Which of 12 crystals of three elements has a maximum zone-centre phonon frequency without LO shift of 277.44 cm⁻¹, within 20.00 cm⁻¹? The maximum zone-centre phonon frequency without LO shift is calculated one candidate at a time with PBEsol in the unnamed plane-wave code.

For each candidate, the volume per atom from earlier calculations is shown in the table.

<table>
<tr><th>candidate</th><th>structure</th><th>volume per atom (Å³)</th></tr>
<tr><td>NaHO</td><td>P2_1/m</td><td>10.4</td></tr>
<tr><td>Ti4CN3</td><td>P4/mmm</td><td>9.4</td></tr>
<tr><td>Al4Ni3Ag</td><td>Cmmm</td><td>12.7</td></tr>
<tr><td>Ba6Pt5O15</td><td>R32</td><td>15.3</td></tr>
<tr><td>SiSnC2</td><td>P3m1</td><td>13.0</td></tr>
<tr><td>MgVN2</td><td>P3m1</td><td>10.2</td></tr>
<tr><td>Ga2GeTe</td><td>I-42d</td><td>26.3</td></tr>
<tr><td>NbAl5Co4</td><td>P4/mmm</td><td>12.2</td></tr>
<tr><td>ZrTiSi</td><td>P4/nmm</td><td>17.1</td></tr>
<tr><td>Al3Ga2P5</td><td>I-4m2</td><td>20.3</td></tr>
<tr><td>LuZrN2</td><td>R-3m</td><td>12.3</td></tr>
<tr><td>V2Zn5Al</td><td>C222</td><td>14.2</td></tr>
</table>

For crystals of three elements, a larger volume per atom mostly goes with a lower maximum zone-centre phonon frequency without LO shift. The choice of candidate follows this.

Ti4CN3 is calculated first. The maximum zone-centre phonon frequency without LO shift is 635.19 cm⁻¹.

To bring the value down, a crystal with a larger volume per atom is chosen. This is NaHO (10.4 Å³), which gives 3665.05 cm⁻¹.

Contrary to the rule of thumb, the result for NaHO moved away from the target. The volume per atom is not the only factor here. We go on. To bring the value down, a crystal with a larger volume per atom is chosen. This is Ga2GeTe (26.3 Å³), which gives 286.83 cm⁻¹.

This meets the target of 277.44 cm⁻¹. The search ends here.